Selecting from crystals that contain molybdenum by longitudinal speed of sound

The task is to find, among 9 crystals that contain molybdenum, the one with a longitudinal speed of sound of 6.161 km/s within 0.060 km/s. Calculations with PET-OMat-S in UPET 0.3.1 treat the candidates one by one. The table below gives the known mean atomic mass for all candidates.

| candidate | structure | mean atomic mass (u) |
|---|---|---|
| TiMoHN | R3m | 39.7 |
| AlMo2N3 | R32 | 43.5 |
| CrMo3CN3 | Pm | 49.2 |
| AlMo3 | Immm | 78.7 |
| NbMoN2 | P-6 | 54.2 |
| W3Mo5N8 | Pmm2 | 71.5 |
| Mn3PtIrMo3 | Pm | 105.0 |
| NbWMo2Si2C2 | P3m1 | 68.6 |
| SrMoO3 | cubic perovskite | 46.3 |

Among crystals that contain molybdenum, a higher mean atomic mass mostly goes with a lower longitudinal speed of sound, according to earlier results. The search uses this to choose candidates. Starting with AlMo2N3, the search obtains 7.754 km/s. The result exceeds the target. The search moves to a higher mean atomic mass and takes AlMo3 (78.7 u), which gives 6.162 km/s. The search ends here, after two runs, with this crystal as the answer.